# The volume per atom of Ti2As3P2I3 (Cm) as a function of strain along [010] under uniaxial stress

Calculations with PBE+D3(BJ), run in VASP, are used to locate the strain along [010] under uniaxial stress at which the volume per atom of Ti2As3P2I3 (Cm) comes to 24.31 Å³, with a tolerance of 0.02 Å³. Calculations are available at -3, -1.5, 0, +1.5 and +3 % and at no other settings.

Starting at −3 % gives a value of 24.04 Å³. With the current result too low, the next step follows from the fact that stretching a crystal usually gives it more volume. That step is −1.5 %, and its value is 24.18 Å³.

A linear estimate from the last two results puts the target near −0.1 %. The closest setting that can be used is 0 %, where the result is 24.30 Å³. Here the result agrees with the target of 24.31 Å³ to within the tolerance, and the search closes after three runs.